The aim here is to find at which biaxial strain in the (100) plane the mean nearest-neighbour distance of TaPt4S10 (C2/m) comes to 2.3951 Å, within 0.0005 Å. I answer this with PBE+D3(BJ) calculations in VASP 6.6.1. Calculations can be carried out only at the following settings: -3, -2, -1 and 0 %.

My first run used 0 % and gave a value of 2.3981 Å.

The value obtained so far was too high. Since stretching a crystal usually moves its atoms apart, I chose −1 % as the next setting, which gave 2.3951 Å.

With this value inside the tolerance, I stopped the search after two runs in total.